The question is at which biaxial strain in its plane the film height of InTe (single layer) reaches 5.599 Å, within 0.009 Å. Calculations with PET-OMat-S in UPET answer it. Runs are available only at -2, -1, 0, +1 and +2 %.

The first run, at 0 %, gives 5.550 Å.

The result is too low. To learn the direction, a second run is made at +1 %. It gives 5.507 Å.

A straight line through the last two runs reaches the target at about -1.1 %. The nearest available setting is -1 %. It gives 5.593 Å.

No further runs are needed. The tolerance is met.

The runs are summarized in the table below. They appear in the order in which they were carried out.

```
strain (%)  height (Å)
0                5.550
1                5.507
-1               5.593
```